## Which share of S replaced by Se gives Na3BS3 (C2/c) the mean nearest-neighbour distance I wanted

Here the goal is a mean nearest-neighbour distance of 2.31 Å for Na3BS3 (C2/c), to within 0.01 Å, by adjusting the share of S replaced by Se. I did the calculations with r2SCAN in GPAW. My runs are limited to 0, 33.3, 66.7, 83.3 and 100 %, with nothing in between.

My first run was at 0 %, which gives 2.25 Å. A run at one limit of the range gave a value that is too low. The search can only move inward from there. Next comes 66.7 %, with a result of 2.31 Å. That is within the tolerance, so I stopped there.